We look for the biaxial strain in the (0001) plane that gives Al2Ga3InN6 (R3) a strain normal to the plane of -0.7 %, to within 0.2 %. Each run is a PET-OMAD-S calculation in UPET. Only a limited set of settings is available. It consists of -3, -1.5, +1.5 and +3 %.

The first run, at -3 %, gives 1.7 %. Here the result is too high. It is known that a crystal that is stretched in a plane usually gets thinner across it. Following this, we try +1.5 %. It yields -0.8 %. The result matches -0.7 % within the tolerance. We stop here. Between the runs, an interpolation puts exactly -0.7 % at about +1.32 %.